The maximum gap near the Fermi level of ZnS (zinc blende) is calculated at several values of share of S replaced by N with PBE+D4 in CP2K, until it reaches 1.985 eV to within 0.020 eV. Structural relaxation was carried out separately, with PBE, before these values were calculated. Results can only be obtained for 0, 6.25, 12.5 and 25 %.

The first run, at 6.25 %, gives 1.901 eV. The result falls short of the target, and a second point is needed to see which way to go. At 25 % the value is 1.558 eV. A straight line through the last two runs reaches the target at about 1.7 %. The nearest available setting is 0 %, which gives 1.985 eV. The result is within the tolerance, and no further runs are needed.